We search 13 crystals that contain zirconium for a minimum direct gap of 1.019 eV, within 0.100 eV. Each candidate needs its own calculation. These use PBEsol in VASP 6.6.1.

The formation energy of each candidate was calculated earlier. The next table gives these values.

```
candidate              formation energy (eV/atom)
Ba2ZrPbO6 (I4/m)                            −2.63
CaZr3Pb2O9 (P4mm)                           −2.81
SrZrO3 (I4/mcm)                             −3.41
ZrTiSi2O8 (Pm)                              −2.99
ZrTiO4 (Cmmm)                               −3.28
Zr2Pb3S7 (I4/mmm)                           −0.87
Zr2HfGeO8 (P-4m2)                           −2.99
BaZrS2F2 (P4mm)                             −2.50
ZrHf2TiO8 (Amm2)                            −3.44
ZrHfSnPb3O9 (Pm)                            −2.25
Zr3TiO8 (I-42m)                             −3.44
ZrSiGeN4 (I2_12_12_1)                       −0.94
Zr2HfO6 (Immm)                              −3.55
```

The choice is guided by earlier results for crystals that contain zirconium. In those, the formation energy and the minimum direct gap mostly move in opposite directions. A higher formation energy therefore points to a smaller minimum direct gap. We begin with ZrHfSnPb3O9, which gives 2.839 eV. Too high. We move to a higher formation energy and choose Zr2Pb3S7 (−0.87 eV/atom). The result is 0.982 eV. This is the crystal we were looking for. The search stops here.